Locating the pressure at which Ni2HgSi (P4/mmm) attains a given maximum zone-centre phonon frequency without LO shift

The aim was to find the pressure for which Ni2HgSi (P4/mmm) has a maximum zone-centre phonon frequency without LO shift of 335.1 cm⁻¹, to a tolerance of 2.0 cm⁻¹. Calculations were carried out with PET-OMat-S in UPET. Runs are available at 0, 4, 8, 12 and 16 GPa and at no other settings.

The first run was performed at 0 GPa and gave 318.6 cm⁻¹. An extreme setting was used for the first run, and its value fell short of the target. The remaining candidates therefore all lay to one side of it. Moving to 4 GPa gave 330.6 cm⁻¹. Since the step did not go far enough, the next point was taken beyond it, at 8 GPa, giving 342.0 cm⁻¹. Although the target of 335.1 cm⁻¹ is bracketed by the results for 4 GPa and 8 GPa, two neighbouring settings, neither lies within the tolerance, so the search stops without a match. The closest result is 330.6 cm⁻¹, obtained with 4 GPa. Interpolating linearly, the target would be reached at roughly 5.6 GPa.

All of the runs discussed so far are collected in the following table, in the sequence in which they were performed.

| pressure (GPa) | max. phonon at Γ, no LO shift (cm⁻¹) |
|---|---|
| 0 | 318.6 |
| 4 | 330.6 |
| 8 | 342.0 |